# Selecting a crystal by mean nearest-neighbour distance from a set of crystals of space group C2

The task is to pick from 11 crystals of space group C2 the one whose mean nearest-neighbour distance comes within 0.040 Å of 2.677 Å. Calculations with PBE in VASP are run for one candidate at a time. Before any calculation, the mean atomic mass of all candidates is known. It is listed below.

```
candidate   mean atomic mass (u)
Ga3In2P5                   59.37
Si3Ge                      39.22
SiGe3Sn2N8                 42.53
HfSi2O6                    36.74
Hf2NbAl3C6                 50.24
ZrSi2O6                    27.04
ScTaGePb3                 153.36
TiSi2O6                    22.23
ScTaGa2Si2                 70.25
AlInN2O8                   24.82
NaVP2S7                    32.75
```

The search is guided by a trend seen in earlier results for crystals of space group C2. In these, the ones with a higher mean atomic mass mostly have a larger mean nearest-neighbour distance as well. The first candidate is NaVP2S7, and its mean nearest-neighbour distance comes out as 2.161 Å. The value lies below the target, so the next candidate should have a higher mean atomic mass. We take ScTaGa2Si2, with 70.25 u, and obtain 2.680 Å. This crystal is therefore the one we were looking for.